Finding a target minimum direct gap among crystals that contain gallium

The goal is a minimum direct gap of 0.60 eV, with a tolerance of 0.10 eV. We go through 10 crystals that contain gallium one at a time and calculate the minimum direct gap with vdW-DF-C09 in SIESTA. A relaxation with PBEsol precedes these calculations and supplies the crystal structures. The table below lists the known mean atomic mass for every candidate.

| candidate | structure | mean atomic mass (u) |
|---|---|---|
| AlGaB2N4 | R3m | 22 |
| Al2Ga3Sb5 | Imm2 | 87 |
| Al5GaAs6 | P31m | 55 |
| Y2ScAlGaN5 | Cm | 39 |
| Sr2TaGaO6 | I4/m | 52 |
| Al5GaSb6 | P31m | 78 |
| Al7GaN8 | P4/mmm | 23 |
| Al5GaP6 | P31m | 33 |
| GaAlN2 | P-4m2 | 31 |
| Sc2Ga3Sb5 | Imm2 | 91 |

For crystals that contain gallium, earlier results indicate that the mean atomic mass and the minimum direct gap mostly move in opposite directions. The search therefore picks candidates by their mean atomic mass.

1. The first candidate is Al5GaP6, with a minimum direct gap of 2.13 eV.
2. The result lies above the target. We move to a higher mean atomic mass and take Al5GaAs6 (55 u), which yields 1.57 eV.
3. Since the value is too high, the next choice is Al5GaSb6, with a higher mean atomic mass of 78 u. The calculation returns 0.85 eV.
4. A straight line through the last two results puts the target at a mean atomic mass of about 86 u. Of the remaining candidates, Al2Ga3Sb5 comes nearest (87 u) and gives 0.56 eV.

That identifies the crystal in question, which ends the search after four runs.